The question here is which of 12 films that contain calcium has a surface energy of 1.21 J/m², within 0.05 J/m². The surface energy is calculated one candidate at a time with PBEsol in VASP 6.6.1. The mean nearest-neighbour distance of each candidate is already known from earlier calculations and is listed in the table below.

| candidate | crystal structure | film | mean nearest-neighbour distance (Å) |
|---|---|---|---|
| CaLi2GeO4(100) | I-42m | 7.7 Å | 1.87 |
| CaGe2(11-20) | R-3m | 6.0 Å | 2.64 |
| CaBrCl(110) | P2/m | 7.1 Å | 2.69 |
| Ca2ZrSnS6(010) | P2_1/c | 14.0 Å | 2.53 |
| CaCd3(111) | Cu3Au type | 10.5 Å | 3.11 |
| Ca4Bi2O(100) | I4/mmm | 11.8 Å | 2.67 |
| CaZn2Sb2(10-11) | P-3m1 | 10.2 Å | 2.72 |
| CaCo2P2(100) | I4/mmm | 7.6 Å | 2.26 |
| CaMg2(10-10) | P6_3/mmc | 5.4 Å | 3.17 |
| CaZn2SbAs(11-20) | P3m1 | 4.3 Å | 2.59 |
| CaB6(110) | Pm-3m | 5.8 Å | 1.84 |
| CaAg(100) | Cmcm | 8.1 Å | 2.92 |

Earlier results for films that contain calcium show that those with a larger mean nearest-neighbour distance mostly have a lower value of the surface energy. This was used to guide the choice of candidates. The first calculation is for CaZn2SbAs(11-20) and gives 0.55 J/m². The value is too low. The next choice is therefore CaCo2P2(100), which has a smaller mean nearest-neighbour distance of 2.26 Å, and its result is 1.54 J/m². The value is too high. The next choice is therefore Ca2ZrSnS6(010), which has a larger mean nearest-neighbour distance of 2.53 Å, and its result is 0.58 J/m². Since no untried candidate has a mean nearest-neighbour distance between 2.26 Å and 2.53 Å, which is where the results and the search rule place the wanted crystal, the search ends without a result. CaCo2P2(100) came closest, with 1.54 J/m².